The question is which pressure brings the minimum direct gap of Li8PtO6 (R-3) to 2.215 eV, within 0.010 eV. Calculations with LDA in FLEUR answer it. Before these calculations, each structure was relaxed with PBEsol. The set of possible settings is limited to 0, 2.5, 5 and 10 GPa.

The first run, at 5 GPa, gives 2.274 eV.

Too high. A probe at 10 GPa is needed to find the direction. It yields 2.372 eV.

A straight line through the last two runs reaches the target near 2.0 GPa. The nearest available setting is 2.5 GPa. It gives 2.219 eV.

The search is done. The setting 2.5 GPa gives 2.219 eV, which meets the target.